Task: find the strain along [100] under uniaxial stress at which the band gap of ScInN2 (Pna2_1) reaches 2.19 eV, within 0.01 eV. Calculations use vdW-DF in SIESTA 5.4.2. Prior to these calculations, all structures had been relaxed with PBEsol. No settings other than -2.4, -1.2, 0, +1.2 and +2.4 % can be run.

Starting at 0 %, the result is 2.28 eV. The result lies above the target. A second run at -1.2 % is made to find the direction and yields 2.31 eV. A straight line through the two latest points meets the target near +3.6 %, so +2.4 % is chosen. Result: 2.19 eV. This is within tolerance of the target, and the search ends.